Which of 15 crystals that contain zirconium has a formation energy of -0.806 eV/atom, within 0.100 eV/atom? Candidates are calculated one at a time with PBE using VASP.

For every candidate, the mean atomic mass is already available. The list follows.

| candidate | structure | mean atomic mass (u) |
|---|---|---|
| ZrRu | CsCl type | 96.15 |
| BaZrO2 | R3m | 65.14 |
| Zr2HfGeO8 | Pmm2 | 46.80 |
| Zr4Co4BiSb3 | P-43m | 97.91 |
| Zr2N | rutile | 65.48 |
| ZrHf2SiO8 | Cmm2 | 50.36 |
| ZrCrMoN3 | P3m1 | 46.87 |
| Y2ZrNi4Si6 | I4/mmm | 51.72 |
| Zr3C | P6_322 | 71.42 |
| Zr7Hf2Co2As4 | P4/mbm | 94.21 |
| ZrTiPb2O6 | Cm | 64.95 |
| ZrSnO4 | P2_1 | 45.66 |
| Zr2TiN3 | P-3m1 | 45.39 |
| Zr5NbN6 | C2/m | 52.76 |
| Ca2ZrTiO6 | P4mm | 31.52 |

Among crystals that contain zirconium, a higher mean atomic mass usually goes with a higher formation energy. The search uses this to pick the next candidate.

First, Zr2TiN3 is calculated. It gives -1.715 eV/atom. The result is below the target. The next candidate should have a higher mean atomic mass. That is ZrTiPb2O6, at 64.95 u, which gives -2.412 eV/atom. ZrTiPb2O6 did not follow the tendency. Its result is further from the target. The mean atomic mass is not the whole story, and the search goes on. To bring the value up, a crystal with a higher mean atomic mass is chosen: ZrRu, at 96.15 u. It gives -0.647 eV/atom. From a straight line through the last two results, the mean atomic mass should be about 93.34 u. Zr7Hf2Co2As4, with 94.21 u, is the nearest one left. It gives -0.818 eV/atom. This crystal is the one that was searched for.